Using PBEsol in CP2K 2026.2, we search for the biaxial strain in the (11-20) plane at which the density of GeTe (R3m) equals 6.14 g/cm³ within 0.01 g/cm³. The settings you can choose from are -1.6, -0.8, 0, +0.8 and +1.6 %, and nothing in between can be run.

The calculation at 0 % comes out at 6.06 g/cm³. We move to -1.6 %, since the value so far is too low and stretching a crystal usually lowers its density. This run gives 6.21 g/cm³. Drawing a straight line through the last two results, we expect the target at about -0.85 %. We run at the closest available setting, -0.8 %, and get 6.14 g/cm³. The result is within the tolerance, and the search is finished after three runs.